For CoNiSiGe (P2_1), the aim was to find the biaxial strain in the (001) plane at which the in-plane stress reaches 1.0 GPa, to within 0.2 GPa. The calculations were made with SevenNet-l3i5 in SevenNet 0.13.0. Runs are possible only at the following settings: -1.6, -0.8, +0.8 and +1.6 %.

A first run at −0.8 % gave a value of −1.1 GPa. It is known that more stretching needs more tensile stress. As the value was too low, the next run used +1.6 %, and the result was 2.2 GPa. The last two runs, joined by a straight line, suggest about +0.73 %. At +0.8 %, the nearest setting available, the result was 1.1 GPa. As this is within the tolerance, no further runs were needed. The search took three runs in total.